## A search through crystals of space group Cm for a wanted Debye temperature

Which of 10 crystals of space group Cm has a Debye temperature of 518.99 K, within 10.00 K? To answer this, the Debye temperature was calculated one candidate at a time using PET-OMat-S in UPET 0.3.1.

Each candidate is listed below together with its mean atomic mass, which was known in advance.

<table>
<tr><th>candidate</th><th>mean atomic mass (u)</th></tr>
<tr><td>GePb3C2</td><td>120</td></tr>
<tr><td>Fe2NiPdB2</td><td>50</td></tr>
<tr><td>Si2Ge3Sn</td><td>65</td></tr>
<tr><td>ScAl2In3N6</td><td>44</td></tr>
<tr><td>In2CdSnAs3P</td><td>90</td></tr>
<tr><td>Al2Ga4As3P3</td><td>54</td></tr>
<tr><td>GaIn2SbAs2</td><td>95</td></tr>
<tr><td>Ni3RhRu</td><td>76</td></tr>
<tr><td>Si14GeSn</td><td>37</td></tr>
<tr><td>Si7C5</td><td>21</td></tr>
</table>

Earlier results for crystals of space group Cm show that those with a higher mean atomic mass mostly have a lower Debye temperature, and this trend was used to guide the choice of candidates. The search begins with Al2Ga4As3P3, for which the calculation gives 382.94 K. Since the result is too low, I chose a crystal with a lower mean atomic mass next, namely Si7C5 (21 u), and it gives 597.15 K. According to a straight line through the last two results, a mean atomic mass of about 33 u should meet the target. The closest of the remaining crystals is Si14GeSn, with 37 u, which gives 518.56 K. As this falls within the allowed deviation from 518.99 K, this crystal is the one that was sought, and the search stopped here.